**Tuning the volume per atom of HfAl2PbO6 (P4/mmm) by pressure**

The question is at which pressure the volume per atom of HfAl2PbO6 (P4/mmm) reaches 9.90 Å³, within 0.01 Å³. I answer it with PET-OMat-S+D3(BJ) calculations in UPET. My runs are limited to 0, 2, 4 and 6 GPa.

My first setting was 0 GPa, which gives 10.17 Å³. Status: the value is too high. From physics, pressure lowers the volume per atom. I therefore ran 2 GPa next, which returned 10.07 Å³. The straight line through the last two results meets the target at about 5.4 GPa. At 6 GPa, the closest setting, the result is 9.90 Å³. That meets the target within tolerance. I ended the search after three runs.